Which biaxial strain in the (001) plane puts the in-plane stress of Ni2PdPtGe4 (Pm) at -2.41 GPa, within 0.40 GPa? Calculations with PBEsol in CP2K 2026.2 settle it. Runs are only available at -2, -1, +1 and +2 %.

A first run at -2 % gives -4.55 GPa. The value is too low, and since more stretching needs more tensile stress, the next run uses +1 %. It gives 1.99 GPa. Drawing a straight line through the last two results gives about -1.0 %. At -1 %, the closest setting, the result is -2.19 GPa. That meets the target of -2.41 GPa within the tolerance, so no further runs are needed.

Every run above is in the table below, in the order it was made.

```
strain (%)	in-plane stress (GPa)
-2	-4.55
1	1.99
-1	-2.19
```